### Screening crystals of four elements by effective electron mass

Among 13 crystals of four elements, we look for an effective electron mass of 1.2 mₑ within 0.1 mₑ, running PBE+U calculations in VASP for one candidate at a time. These calculations start from structures that we relax beforehand with PBE. The candidates and their band gaps, known from earlier calculations, appear in the table.

```
candidate   structure  band gap (eV)
Rb3KHg2O4        Amm2           2.09
Na6CuAgO4         R-3           1.91
ZrHf2GeO8          P2           3.66
SrHfAl2O6        Imm2           4.03
SrZrAl2O6        Imm2           3.54
ZrHf2VO8         Pmm2           0.42
Zn2GeSnO6          R3           1.48
HfTiMn2O6          R3           2.77
ZrHf2TiO8          P2           3.26
TiMn2SnO6          R3           1.88
ZrTiMn2O6          R3           2.79
In2Cu2Te3S         C2           0.35
ZrHf2SiO8          P2           3.70
```

The choice follows a trend from earlier results for crystals of four elements: where the band gap is larger, the effective electron mass is mostly larger.

Our first calculation, for ZrHf2TiO8, yields an effective electron mass of 0.9 mₑ. We are below the target and move to a larger band gap: ZrHf2SiO8, at 3.70 eV, yields 0.9 mₑ. The result is too low, so we move to a crystal with a larger band gap: SrHfAl2O6, with 4.03 eV. It gives 1.2 mₑ. This crystal meets the criterion, and the search closes.